# Finding the pressure that gives Na4IrO4 (I4/m) a chosen lattice parameter c

This section finds the pressure at which the lattice parameter c of Na4IrO4 (I4/m) comes to 4.53 Å, within 0.02 Å, using calculations with PBEsol in VASP. Calculations are available only at 0, 5, 10 and 15 GPa.

A first run at 0 GPa yields 4.70 Å. So far the value is too high. It is known that pressure usually shortens the lattice parameters, and this points to 10 GPa as the next setting. The calculation there gives 4.50 Å. The runs at 0 GPa and 10 GPa lie on either side of the target, so 5 GPa, between them, is tried. It gives 4.59 Å. The settings 5 GPa and 10 GPa are neighbours, and the target of 4.53 Å lies between their results, yet neither result falls within the tolerance. The closer of the two is 10 GPa, with 4.50 Å. A straight line between the two results would reach the target at about 8.3 GPa.